# Determination of the share of O replaced by S that yields a prescribed band gap in LaCO (C2/m)

A sequence of runs with PBEsol in VASP is carried out to identify the share of O replaced by S at which the band gap of LaCO (C2/m) equals 1.84 eV within 0.04 eV. The settings considered here are restricted to 0, 25, 50 and 75 %.

At 25 %, a value of 2.36 eV is obtained. As the value lies above the target and one run alone does not indicate the trend, 75 % is tried next, giving 1.85 eV. The result is therefore sufficiently close to the target of 1.84 eV, and no further runs were needed.